This search looked for a crystal among 8 crystals of space group R3c that contain oxygen with a minimum direct gap of 3.03 eV, within 0.07 eV. The minimum direct gap was computed one candidate at a time, with r2SCAN in the unnamed code. The table below gives the mean atomic mass of every candidate, which was known before the search.

```
candidate  mean atomic mass (u)
CdTiO3                     41.7
NaNbO3                     32.8
CaTiO3                     27.2
YGaO3                      41.3
CdSnO3                     55.8
ScCrO3                     29.0
NaBiO3                     56.0
GaInO3                     46.5
```

Since earlier results for crystals of space group R3c that contain oxygen mostly paired a higher mean atomic mass with a smaller minimum direct gap, this was used to decide which candidate to try.

The first candidate was GaInO3, with a calculated minimum direct gap of 2.51 eV. The value was too low. The next candidate therefore had a lower mean atomic mass: CdTiO3, with 41.7 u, which gave 3.08 eV. Since this was close enough to 3.03 eV, this crystal was the one looked for and the search ended after two runs.